**Selecting, from crystals of three elements, a crystal of given maximum zone-centre phonon frequency without LO shift**

The aim is to identify which of 9 crystals of three elements has a maximum zone-centre phonon frequency without LO shift of 166.9 cm⁻¹, to within 10.0 cm⁻¹. The maximum zone-centre phonon frequency without LO shift is calculated with PET-OMat-S in UPET, one candidate at a time. The following table lists the bulk modulus of the candidates, taken from earlier calculations.

```
candidate	bulk modulus (GPa)
Al2CoCu (Heusler)	145
Mn6FeCu (Pm-3)	119
Si10GePb (Cm)	75
Ti2RhRu (P4/mmm)	190
Hf6Ga2Mo (P-62m)	111
K8SeS3 (Pm-3m)	17
InCu2Sn (P-6m2)	72
La2In8Co (P4/mmm)	56
ZrFe6Si6 (P6/mmm)	183
```

For crystals of three elements, previous results suggest that the bulk modulus and the maximum zone-centre phonon frequency without LO shift tend to rise together: those with a higher bulk modulus mostly have a higher maximum zone-centre phonon frequency without LO shift. This serves as a guide in the present search.

Starting with ZrFe6Si6, the calculated maximum zone-centre phonon frequency without LO shift is 472.6 cm⁻¹.

Since the result exceeds the target, the next candidate is chosen with a lower bulk modulus. This is La2In8Co, with a bulk modulus of 56 GPa, and its calculation yields 166.7 cm⁻¹.

This crystal is therefore the one that was sought, and the search ends after two runs.